This search asks which of 10 crystals of space group P31m reaches a mean nearest-neighbour distance of 2.6647 Å, within 0.0300 Å. We use r2SCAN in the unnamed plane-wave code and calculate one candidate at a time.

The table below gives the known mean atomic mass of each candidate.

| candidate | mean atomic mass (u) |
|---|---|
| K3As5O9 | 37.41 |
| Si9GeSn2 | 46.90 |
| Al6Sb3AsP2 | 55.34 |
| AlGa2In3P6 | 58.06 |
| Be5CdTe6 | 76.92 |
| Sc3Al3Ga5BN12 | 30.97 |
| Ga6Sb3As2P | 80.37 |
| Al5InSb6 | 81.69 |
| Al5GaN6 | 24.06 |
| Al3In3Sb2AsP3 | 69.73 |

Our choice was guided by earlier results for crystals of space group P31m, which show that those with a higher mean atomic mass mostly also have a larger mean nearest-neighbour distance. First we calculate Al3In3Sb2AsP3, which gives 2.5333 Å. Since we are below the target, we look for a higher mean atomic mass. For Ga6Sb3As2P it is 80.37 u, and the result is 2.4727 Å. The result for Ga6Sb3As2P does not fit the rule of thumb, since it lies further from the target than before. More than the mean atomic mass must play a part, so we keep searching. Since we are below the target, we look for a higher mean atomic mass. For Al5InSb6 it is 81.69 u, and the result is 2.6840 Å. This crystal is therefore the one we set out to find, with 2.6647 Å as the target, and no further candidates needed checking.